Tuning the density of Sr2HfTiO6 (I4/m) through the biaxial strain in the (110) plane

Our aim is a density of 6.453 g/cm³ for Sr2HfTiO6 (I4/m), within 0.010 g/cm³, by choosing the biaxial strain in the (110) plane. We find the right setting through PBEsol calculations done with Quantum ESPRESSO 7.5. For this question, results are available only for 0, +1, +2 and +3 %.

At 0 %, the first calculation yields 6.545 g/cm³. We know that stretching a crystal usually lowers its density. With the current value too high, this points to +2 % as the next setting, and the run there gives 6.359 g/cm³. If we draw a straight line through the last two results, it meets the target near +1.0 %. We therefore run at +1 %, the closest available setting, and obtain 6.452 g/cm³. With this, the target of 6.453 g/cm³ is met within the tolerance, and we stop.